## Adjusting biaxial strain in the (110) plane to reach a target band gap for Ba2TiSnO6 (Fm-3m)

The question is which biaxial strain in the (110) plane brings the band gap of Ba2TiSnO6 (Fm-3m) to 2.355 eV, within 0.020 eV. It is answered by PBE calculations carried out with VASP. Runs are available at 0, +0.75, +1.5 and +2.25 % and at no intermediate or further settings.

At +1.5 %, the first calculation gives 2.461 eV.

Because the value is too high and one point does not give the direction, the next run is at +2.25 %. The result is 2.350 eV.

This is sufficiently close to the target of 2.355 eV, so the search ends after two runs.